At which thickness of a film with (001) faces does the mean nearest-neighbour distance of ZnO (rock salt) come to 2.1165 Å, within 0.0004 Å? We settle this by calculations with PBEsol in SIESTA. Calculations are available only at the following settings: 4.3, 6.4, 8.5 and 10.7 Å.

The search opens with a run at 10.7 Å, which gives 2.1174 Å. Starting at the limit of the range, the first run gave too high a value. The remaining settings all lie on one side of it. Of these, 6.4 Å comes next. Its run gives 2.1119 Å. The runs at 6.4 Å and 10.7 Å fall on either side of the target. A run at 8.5 Å, between the two, gives 2.1164 Å. The result lies within the tolerance of the target value, so no further runs are needed.